## Selecting a crystal with a set volume per atom from crystals of the ReO3 type

Which of 11 crystals of the ReO3 type has a volume per atom of 12.033 Å³, within 0.900 Å³? Candidates are calculated one at a time with PET-MAD-S 1.6 in UPET 0.3.1.

The following table gives the mean atomic mass of every candidate, known in advance.

```
candidate  mean atomic mass (u)
AlF3                       21.0
ScF3                       25.5
InF3                       43.0
WS3                        70.0
YCl3                       48.8
BiCl3                      78.8
GaF3                       31.7
WSe3                      105.2
MoO3                       36.0
LuF3                       58.0
TcO3                       36.2
```

Earlier results for crystals of the ReO3 type indicate that those with a higher mean atomic mass mostly have a larger volume per atom, and the search uses this. First, LuF3 is calculated. Its volume per atom is 19.176 Å³. The result lies above the target, so the search moves to a lower mean atomic mass. MoO3, at 36.0 u, gives 13.626 Å³. The linear estimate from the last two results is a mean atomic mass of about 29.7 u. The closest candidate left is GaF3, at 31.7 u, which gives 13.266 Å³. To lower the result, ScF3 is tried, with a lower mean atomic mass of 25.5 u. It gives 16.368 Å³. ScF3 runs against the heuristic: its result lies further from the target. Other factors than mean atomic mass matter, so the search continues. Next, with a lower mean atomic mass: AlF3 (21.0 u), giving 11.655 Å³. This crystal is the match, found after five runs.